## Candidates for a given density from crystals of space group C2/m

We look for a crystal among 9 crystals of space group C2/m whose density is 7.995 g/cm³, to within 0.400 g/cm³. Each candidate is calculated in turn, using EAM in LAMMPS.

The following table gives the mean atomic mass of all candidates. These values were available before the search.

| candidate | mean atomic mass (u) |
|---|---|
| Al7Ni | 31 |
| Co4NiPt2 | 98 |
| Al3Ni | 35 |
| Mg | 24 |
| Cu2AgPt | 108 |
| Fe3Ni8Pt | 69 |
| Ni12Pd2Pt | 74 |
| Fe2CoNi4Pd | 64 |
| Co3NiCu2 | 60 |

For crystals of space group C2/m, earlier results link the mean atomic mass and the density. Where the mean atomic mass is higher, the density is mostly higher. This guides the selection.

1. The search begins with Cu2AgPt, which gives a density of 13.073 g/cm³.
2. Too high, so we move to a lower mean atomic mass. The candidate is Fe2CoNi4Pd, at 64 u. The calculation yields 9.056 g/cm³.
3. A straight line through the last two results puts the target at a mean atomic mass of about 52 u. Of the crystals left, Co3NiCu2 comes nearest with 60 u, and it gives 8.884 g/cm³.
4. The target is lower than this result. A candidate with a lower mean atomic mass is therefore chosen. Al3Ni, at 35 u, gives 4.182 g/cm³.

The search ends here without a match. The results so far and the search rule place the wanted crystal at a mean atomic mass between 35 u and 60 u. None of the untried candidates has a mean atomic mass in that range. The closest result was that of Co3NiCu2, at 8.884 g/cm³.